We set out to find which pressure gives YNiSb (half-Heusler) a maximum zone-centre phonon frequency without LO shift of 207.93 cm⁻¹, within 0.80 cm⁻¹, by calculating with PBEsol in VASP 6.6.1. Any answer has to come from a short list, since runs are available at 0, 1.5, 3 and 4.5 GPa and nowhere in between.

Starting at 3 GPa, we obtain 212.76 cm⁻¹. So far the value is too high, and with a single run there is no telling which direction helps. At 4.5 GPa, the second run gives 217.61 cm⁻¹. If the last two results are joined by a straight line, the target lies at about 1.5 GPa. The nearest setting available, 1.5 GPa, gives 207.66 cm⁻¹. This falls within the tolerance of the target, and the search ends after three runs.

Here, for completeness, are all the calculations in the order they were done.

```
pressure (GPa)  max. phonon at Γ, no LO shift (cm⁻¹)
3                                             212.76
4.5                                           217.61
1.5                                           207.66
```